Calculations with PET-MAD-S 1.6+D3(BJ) in UPET are used to find the pressure at which HgSe (P3_221) has a lattice parameter c of 9.803 Å, to within 0.004 Å. Calculations are available for 0, 0.5, 1 and 2 GPa only.

The search is started at 1 GPa, which gives 9.794 Å.

It is known that pressure usually shortens the lattice parameters. As the current value is too low, 0 GPa is run next and gives 9.839 Å.

The results at 0 GPa and 1 GPa enclose the target. A run at 0.5 GPa, between these settings, gives 9.815 Å.

The search ends without a match. Between the adjacent settings 0.5 GPa and 1 GPa the target of 9.803 Å is crossed, but both results are outside the tolerance. The nearest is 1 GPa with 9.794 Å, and interpolation suggests about 0.79 GPa.